This entry seeks the share of O replaced by N at which ThHf2O6 (P-31m) has a distance to the site's neighbours of 2.177 Å. A deviation of 0.004 Å is accepted. The runs use r2SCAN in the unnamed code. Runs are available only at the following settings: 0, 2.78, 5.56 and 16.67 %.

The search starts at 16.67 %. The value there is 2.258 Å.

The first setting tried was the outermost one available. The value it produced was too high. Only one direction is left open. The next run uses 5.56 % and returns 2.248 Å.

The last step fell short. Going on to 2.78 % gives 2.245 Å.

More of the same change is needed. At 0 % the value is 2.175 Å.

This value counts as a match for the target of 2.177 Å. The search ends here.

All runs described above appear in the following table. They are given in the order of execution.

```
share replaced (%)  mean distance to neighbours (Å)
16.67                                         2.258
5.56                                          2.248
2.78                                          2.245
0                                             2.175
```